For ZrHfSe4 (single layer), the aim was to find the share of Se replaced by S at which the lattice parameter b came to 6.329 Å, to within 0.010 Å. This was done by calculations with PBE, using CP2K. No settings other than 0, 37.5, 62.5, 75 and 100 % could be used for the runs.

The value obtained in the first run, at 0 %, was 6.560 Å. The first run used the extreme setting at one end of the available range, and its value was already too high. Only settings on one side of it could therefore bring the value down, and the next run used 62.5 %, which gave 6.409 Å.

A straight line through the two most recent runs met the target at roughly 96 %. Since 100 % was the nearest available setting, it was taken next. It gave 6.333 Å. This result met the target of 6.329 Å within the tolerance, which ended the search after three runs.